Among 13 crystals that contain cadmium, the aim is to find a crystal with a transverse speed of sound of 1.656 km/s, within 0.030 km/s. The calculations use PBEsol in VASP and treat one candidate at a time. Values of the mean nearest-neighbour distance for all candidates come from earlier calculations and are shown here.

| candidate | mean nearest-neighbour distance (Å) |
|---|---|
| BeCd3Se2S2 (Cmm2) | 2.3187 |
| ZnCd3Te2SeS (Cm) | 2.5234 |
| CdFe2O4 (I4_1/amd) | 2.0160 |
| MgCdO2 (R3m) | 2.0250 |
| Cd2SiGeAs4 (I-4) | 2.4448 |
| Cd3TeS2 (P3m1) | 2.5678 |
| CdHg2Te3 (I-4m2) | 2.8174 |
| CdSiAs2 (I-42d) | 2.4349 |
| Li4ZnCd3As4 (P-43m) | 2.6301 |
| Cd4Se3S (Cm) | 2.5838 |
| Mg2BeCd2Te5 (R3m) | 2.6833 |
| ZnCdSn2As4 (I-4) | 2.5243 |
| K4CdAs2 (R-3m) | 2.9767 |

Since earlier results for crystals that contain cadmium show that those with a larger mean nearest-neighbour distance mostly have a lower transverse speed of sound, the mean nearest-neighbour distance of each candidate offered a guide to where its transverse speed of sound would lie.

1. ZnCd3Te2SeS is calculated first. Its transverse speed of sound is 1.736 km/s.
2. With the value too high, a candidate with a larger mean nearest-neighbour distance follows. Cd3TeS2, whose mean nearest-neighbour distance is 2.5678 Å, gives 1.692 km/s.
3. The result is too high. Turning to a larger mean nearest-neighbour distance, the next candidate is Cd4Se3S (2.5838 Å), which gives 1.669 km/s.

This matches the target of 1.656 km/s, so the search stops with this crystal.